Question: at which biaxial strain in the (0001) plane does the density of SrCaNCl (R3m) reach 3.261 g/cm³, within 0.009 g/cm³? Calculations with PBE in VASP 6.6.1 answer it. The calculations can be done at 0, +1.2, +2.4 and +3.6 % and at no other setting.

The search begins at 0 %, with a result of 3.434 g/cm³. Because stretching a crystal usually lowers its density and the current value is too high, the next setting to try is +1.2 %. This yields 3.374 g/cm³. Draw a straight line through the last two results. It meets the target at roughly +3.5 %. Next run: +3.6 %, giving 3.261 g/cm³. The tolerance is met. The search stops here.